To find which of 12 crystals of space group C222_1 that contain oxygen reaches a band gap of 8.3 eV within 0.2 eV, the candidates are calculated one after another with GPAW at the HSE06@PBE level. Structural relaxation preceded the calculations and was performed with PBE.

For all candidates the mean atomic mass is available in advance, as the following table shows.

| candidate | mean atomic mass (u) |
|---|---|
| SiCO4 | 17.35 |
| SiPbO4 | 49.88 |
| Li2CdGeO4 | 32.86 |
| Li2AlGaO4 | 21.82 |
| SnO2 | 50.24 |
| SiO2 | 20.03 |
| CO2 | 14.67 |
| MgZn2O3 | 33.84 |
| GaPO4 | 27.45 |
| Li2CdSiO4 | 27.30 |
| SnSiO4 | 35.13 |
| GeO2 | 34.88 |

Earlier results for crystals of space group C222_1 that contain oxygen show that those with a higher mean atomic mass mostly have a smaller band gap, and this trend guided the choice of candidates.

The first candidate is Li2CdSiO4, whose band gap comes out as 4.4 eV.

As the result falls short of the target, the search turns to a crystal with a lower mean atomic mass, namely CO2 (14.67 u), and obtains 9.2 eV.

Drawing a straight line through the two most recent results places the target at a mean atomic mass of roughly 17.04 u, which leads to SiCO4 (17.35 u) and a result of 8.4 eV.

This crystal is therefore the one that was sought, and the search ended there.